# Search of crystals that contain selenium for a target density of states near the Fermi level

This memo records a search among 8 crystals that contain selenium for a density of states near the Fermi level of 0.6 states/eV per atom within 0.1 states/eV per atom, calculating one candidate at a time with HISS in the unnamed plane-wave code.

The mean atomic mass of each candidate is already known and is listed below.

| candidate | structure | mean atomic mass (u) |
|---|---|---|
| Ta2Se5 | Cmmm | 108.11 |
| NiTeSe | P3m1 | 88.42 |
| Zr5Se4 | I4/m | 85.78 |
| PdTeSe | P3m1 | 104.33 |
| InAuSe2 | R-3m | 117.43 |
| Hf5Se4 | I4/m | 134.26 |
| Ba2SrRuSe6 | R-3 | 93.72 |
| NbSe | NiAs type | 85.94 |

Earlier results for crystals that contain selenium show that a higher mean atomic mass mostly goes with a lower density of states near the Fermi level. This guides the choice among crystals that contain selenium.

Candidate 1: Ta2Se5. Result: 0.3 states/eV per atom.

Since the value falls short of the target, NbSe is chosen next for its lower mean atomic mass of 85.94 u. Result: 0.6 states/eV per atom.

This crystal meets the target of 0.6 states/eV per atom within tolerance. The search ends after two runs.